GaCuSe2 (chalcopyrite): the volume per atom as a function of the uniaxial strain along z

For GaCuSe2 (chalcopyrite), the volume per atom is to be brought to 20.47 Å³, within 0.03 Å³, by varying the uniaxial strain along z. Calculations with LDA in the unnamed plane-wave code supply the values. Runs can be performed at -3, -2.25, -1.5, -0.75 and 0 % and at no other settings.

A first calculation at 0 % yields 20.79 Å³. The value so far is too high. Since stretching a crystal usually gives it more volume, the next setting is -1.5 %. It gives 20.48 Å³. The target was 20.47 Å³. This result is within the tolerance, so no further run is needed.